The task is to find, among 13 crystals that contain cadmium, a crystal with a band gap of 1.1 eV within 0.1 eV. We calculate one candidate after another with PBE, using Quantum ESPRESSO. Each candidate's formation energy is known from earlier calculations. The values are as follows.

```
candidate    structure  formation energy (eV/atom)
Zn3CdSe2S2        Fmm2                     -0.7107
BaCdSb2         I4/mmm                     -0.6200
CdPbCl4         P4/mmm                     -1.0366
Mg2Cd3S5           R3m                     -0.9535
Sr2Cd5Ag5        P-6m2                     -0.2148
Li2CdSiO4       C222_1                     -2.1505
MgZnCd2Se4         I-4                     -0.7919
Be2CdGe2        P4/nmm                      0.2660
Cd4HgS5            R3m                     -0.5400
Cd6Se5S             Cm                     -0.6185
MgBe8CdCu2       P-4m2                      0.0236
Cd2Pb3Se2S3        R3m                     -0.5177
Ti2CdPb         I4/mmm                      0.0466
```

For crystals that contain cadmium, earlier results link a higher formation energy to a smaller band gap in most cases, and this guides the choice.

Our first calculation treats Li2CdSiO4 and gives a band gap of 2.9 eV. With the result above the target, we turn to a higher formation energy. The candidate Mg2Cd3S5 has a formation energy of -0.9535 eV/atom and gives 1.6 eV. Drawing a straight line through the last two points, we find the target at a formation energy of roughly -0.4931 eV/atom. We choose Cd2Pb3Se2S3, whose formation energy of -0.5177 eV/atom lies closest, and obtain 0.6 eV. From a linear estimate based on the last two results, we expect the target near a formation energy of -0.7356 eV/atom. The nearest remaining candidate is Zn3CdSe2S2, at -0.7107 eV/atom, which yields 1.2 eV. That is close enough to 1.1 eV, and the search ends with this crystal.